### Strain normal to the plane of MgCoO2 (Cm) as a function of biaxial strain in the (100) plane

The task is to find the biaxial strain in the (100) plane at which the strain normal to the plane of MgCoO2 (Cm) reaches -0.565 %, within 0.100 %. PBE calculations in VASP provide the answer. The available runs cover -1, -0.5, +0.5 and +1 % and no settings in between.

At -1 %, the first run yields 1.069 %.

The current result is too high, and a crystal that is stretched in a plane usually gets thinner across it. The search therefore tries +0.5 % next and obtains -0.534 %. This is close enough to -0.565 % to meet the tolerance, so no further runs follow.